Which of 11 crystals with the Heusler structure has a maximum zone-centre phonon frequency without LO shift of 205.1 cm⁻¹, to within 9.0 cm⁻¹? To answer this, the maximum zone-centre phonon frequency without LO shift is calculated for one candidate at a time, with PET-MAD-S 1.6 in UPET. As a guide, the table below shows the mean atomic mass of each candidate, known beforehand.

```
candidate  mean atomic mass (u)
Li2ZnAl                      27
LiIn2Rh                      85
Li2CuP                       27
TiTaNb2                     104
TiTaMo2                     105
LaZnHg2                     151
Li2MgHg                      60
Ta2GaMo                     132
Li2CdSn                      61
LiPd2Sn                      85
Ta2CdMo                     143
```

The choice is guided by earlier results for crystals with the Heusler structure, in which those with a higher mean atomic mass mostly have a lower maximum zone-centre phonon frequency without LO shift.

First, Li2ZnAl is calculated, giving 411.7 cm⁻¹. The result is above the target. We therefore move to a higher mean atomic mass and take TiTaMo2 (105 u), which gives 257.4 cm⁻¹. From the last two results, a straight line suggests a mean atomic mass of about 131 u. The remaining candidate closest to this is Ta2GaMo (132 u), giving 202.7 cm⁻¹. This is the crystal that was sought, so the search stops after three runs.